**Finding the strain along [001] under uniaxial stress at which Lu2S3 (Pnma) reaches a target minimum direct gap**

Exercise: at which strain along [001] under uniaxial stress does the minimum direct gap of Lu2S3 (Pnma) reach 0.406 eV, within 0.003 eV? Calculations with PBEsol in GPAW answer this. Only the settings -2, -1, 0, +1 and +2 % can be used for runs.

The first run, at 0 %, gives 0.435 eV. Too high. A single run does not tell the direction, so we try +2 % as well and get 0.490 eV. Drawing a straight line through the last two points puts the target near -1.1 %. We run the nearest setting, -1 %, and get 0.413 eV. The last step pointed the right way but stopped short. At -2 %, further on, the result is 0.396 eV. Result: no setting found. The neighbours -2 % and -1 % bracket 0.406 eV, both outside the tolerance, and -1 % comes closer, at 0.413 eV. Interpolating linearly, 0.406 eV would be reached at about -1.4 %.